The question is which of 12 crystals of space group Pmm2 reaches a minimum optical phonon frequency of 118.1 cm⁻¹, to within 4.0 cm⁻¹. Each candidate is calculated separately with PET-OMat-S, using UPET.

The following table gives the bulk modulus of the candidates, taken from earlier calculations.

<table>
<tr><th>candidate</th><th>bulk modulus (GPa)</th></tr>
<tr><td>Ga6Sb5P</td><td>47.2</td></tr>
<tr><td>Co2NiMo</td><td>196.0</td></tr>
<tr><td>GaIn3Bi3As</td><td>33.7</td></tr>
<tr><td>Cd2Hg2Te2SeS</td><td>39.3</td></tr>
<tr><td>FeNi6Pt</td><td>190.0</td></tr>
<tr><td>GaTlAsP</td><td>52.6</td></tr>
<tr><td>NiAg3</td><td>106.8</td></tr>
<tr><td>ZnNiCuPt</td><td>164.1</td></tr>
<tr><td>Al8As7P</td><td>69.1</td></tr>
<tr><td>Zr2HfNbO8</td><td>166.9</td></tr>
<tr><td>NiCuAgSn</td><td>108.7</td></tr>
<tr><td>MnCoNiPt</td><td>128.4</td></tr>
</table>

The choice is guided by earlier results for crystals of space group Pmm2. In these, the crystals with a higher bulk modulus mostly also have a higher minimum optical phonon frequency.

The first calculation is for Zr2HfNbO8 and gives 28.1 cm⁻¹.

To raise the result, we choose a higher bulk modulus. The candidate Co2NiMo (196.0 GPa) gives 116.9 cm⁻¹.

This result is within the tolerance, so this is the crystal being sought.